Which of the tin-doped crystals has the wanted maximum gap near the Fermi level

Here's a search through 10 tin-doped crystals for a maximum gap near the Fermi level of 1.46 eV (tolerance 0.10 eV). Each maximum gap near the Fermi level is an r2SCAN calculation in GPAW, done one candidate at a time.

For each candidate, the distance to the site's neighbours is already available from earlier calculations:

| candidate | crystal structure | defect | mean distance to neighbours (Å) |
|---|---|---|---|
| Al3Ga2As5 | R3m | Sn-doped, cell of 30 atoms | 2.6517 |
| Al5InN6 | P31m | Sn-doped, cell of 36 atoms | 2.1199 |
| Al4SbAs3 | P-43m | Sn-doped, cell of 32 atoms | 2.5947 |
| Ga2Te5 | I4/m | Sn-doped, cell of 28 atoms | 2.9016 |
| SiGeO4 | P-42_1m | Sn-doped, cell of 24 atoms | 1.9930 |
| SiGe | R-3m | Sn-doped, cell of 32 atoms | 2.5481 |
| TaCu3Se3S | R3m | Sn-doped, cell of 32 atoms | 2.5235 |
| Mg2Ge | antifluorite | Sn-doped, cell of 24 atoms | 2.8425 |
| Al2Ga3As5 | R3m | Sn-doped, cell of 30 atoms | 2.5770 |
| SiGe9 | I-4 | Sn-doped, cell of 40 atoms | 2.5893 |

Earlier results for tin-doped crystals show that a larger distance to the site's neighbours mostly goes with a smaller maximum gap near the Fermi level, so that's a useful guide for picking the next candidate.

Starting with Sn-doped SiGe, the calculated maximum gap near the Fermi level is 0.46 eV.

That's too low, so next is a crystal with a smaller distance to the site's neighbours: Sn-doped Al5InN6, at 2.1199 Å. It gives 3.08 eV.

Too high. Moving to a larger distance to the site's neighbours, the next candidate is Sn-doped TaCu3Se3S (2.5235 Å), which gives 1.70 eV.

After three runs, I have to report that the search came up empty. The results and the search rule both point to a distance to the site's neighbours somewhere between 2.5235 Å and 2.5481 Å, and there's no untried candidate in that interval. Sn-doped TaCu3Se3S's value of 1.70 eV was the nearest we got.